Finding a crystal with a chosen volume per atom among crystals that contain ruthenium

Among 11 crystals that contain ruthenium, we seek one whose volume per atom equals 22.095 Å³ within 0.100 Å³, evaluating the candidates one after another with MACE-MPA-0+D3(BJ) in MACE 0.3.16.

The mean atomic mass is already known for every candidate and is listed in the table below.

| candidate | structure | mean atomic mass (u) |
|---|---|---|
| TiRuBi2O6 | R-3m | 66.29 |
| LaSc2RuO6 | R3 | 42.59 |
| NiPtRu2Ge4 | Pm | 93.30 |
| KLaRu2O6 | Amm2 | 47.61 |
| NiRuSi2 | P2_1 | 53.98 |
| RuGe | P2_13 | 86.85 |
| In3Ru | P4_2/mnm | 111.38 |
| PtRuSiGe | P2_1 | 99.22 |
| Ba2LaRuO6 | P-1 | 61.06 |
| RuP2 | Pnnm | 54.34 |
| Al2Ru | I4/mmm | 51.68 |

Earlier results for crystals that contain ruthenium show that those with a higher mean atomic mass mostly have a larger volume per atom, and this guided the choice of candidates.

The first candidate is RuP2, whose volume per atom comes out as 14.312 Å³.

To raise the result, we choose a crystal with a higher mean atomic mass, In3Ru at 111.38 u, which gives 22.058 Å³.

The search thus ends with this crystal as the one that was sought.